### Screening of crystals of space group Pmn2_1 for a target shear modulus

Among 16 crystals of space group Pmn2_1, a crystal with a shear modulus of 36 GPa, within 3 GPa, was sought. The shear modulus was calculated for one candidate at a time with PET-MAD-S 1.6 in UPET 0.3.1.

The table below lists the volume per atom of each candidate as known from earlier calculations.

```
candidate  volume per atom (Å³)
IrAsS                    16.964
ZnAlPd4                  14.307
PdPtGe2                  16.280
GaPd2Sb                  17.928
AlCd2AgS4                23.275
CsPbIBr2                 41.236
CdPbTe2                  32.699
NbMoO4                   11.386
ZrPtGe2                  17.990
AgBiF4                   14.227
InCd2AgS4                25.019
TaWCN                    10.702
Ag2SiSn                  19.913
Zr2SiGe                  18.248
RuWCN                    10.369
TaPtSi2                  15.843
```

Earlier results for crystals of space group Pmn2_1 show that those with a larger volume per atom mostly have a lower shear modulus. This trend guided the choice of candidates.

1. First, IrAsS was calculated. The result is 93 GPa.
2. The value lies above the target. InCd2AgS4, whose volume per atom is larger at 25.019 Å³, was calculated next and gives 14 GPa.
3. Linear estimate: a volume per atom of about 22.776 Å³. Nearest remaining candidate: AlCd2AgS4, with 23.275 Å³. Result: 18 GPa.
4. Since the value falls short of the target, Ag2SiSn was taken next because of its smaller volume per atom of 19.913 Å³. The result is 13 GPa.
5. The result for Ag2SiSn moved away from the target, contrary to the rule of thumb, so the volume per atom alone does not determine the outcome. The search was continued. Since the value falls short of the target, GaPd2Sb was taken next because of its smaller volume per atom of 17.928 Å³. The result is 37 GPa.

The result matches the target of 36 GPa within the tolerance, so this is the crystal sought.